This section seeks the pressure that brings the lattice parameter c of ZrNi (Cmcm) to 3.9452 Å, within 0.0030 Å. The calculations are done with PBEsol in ABINIT 10.8.3. Within this work, runs are possible at 0, 5, 10 and 15 GPa and at no other settings.

A first run is made at 0 GPa and gives 4.0108 Å. It is known that pressure usually shortens the lattice parameters. With the present value too high, the next run therefore uses 10 GPa, which yields 3.9606 Å. Linear estimation from the last two runs gives about 13.1 GPa. Of the available settings, 15 GPa lies nearest, and it yields 3.9447 Å. This is within the tolerance, so the search ends here.